For 15 crystals of two elements, the maximum zone-centre phonon frequency without LO shift is calculated with PET-OMAD-S in UPET, candidate by candidate, until one reaches 368.28 cm⁻¹ within 20.00 cm⁻¹.

The known mean atomic mass of the candidates is as follows.

| candidate | mean atomic mass (u) |
|---|---|
| Li3Au (Fm-3m) | 54 |
| LiTl (CsCl type) | 106 |
| HfSe2 (P2_1/c) | 112 |
| Al2Ni (P-3m1) | 38 |
| Ti3Ta2 (P3m1) | 101 |
| GeO2 (I-42d) | 35 |
| KBi2 (cubic Laves) | 152 |
| Ta3Sb (Pm-3n) | 166 |
| LaBe (CsCl type) | 74 |
| Au5Sn (R32) | 184 |
| NiAs (NiAs type) | 67 |
| Bi4S3 (R-3m) | 133 |
| NbC (P6_3mc) | 52 |
| TaW (Cmmm) | 182 |
| Na2O (Pn-3m) | 21 |

The choice of candidate follows a trend from earlier results for crystals of two elements: where the mean atomic mass is higher, the maximum zone-centre phonon frequency without LO shift is mostly lower.

For Ti3Ta2, the first candidate, the result is 244.44 cm⁻¹. Too low. The next candidate, LaBe, has a lower mean atomic mass of 74 u and gives 292.39 cm⁻¹. From the last two results, a linear estimate puts the target at about 31 u in mean atomic mass. Among those left, GeO2 is nearest at 35 u, and its result is 889.57 cm⁻¹. The linear estimate from the last two results is a mean atomic mass of about 69 u. The closest remaining candidate is NiAs, with 67 u. It gives 294.78 cm⁻¹. The last two results define a straight line that meets the target at a mean atomic mass of about 63 u. The nearest remaining candidate, Li3Au at 54 u, yields 375.20 cm⁻¹. With this value inside the tolerance, the crystal is the one sought, and the workflow finishes after five runs.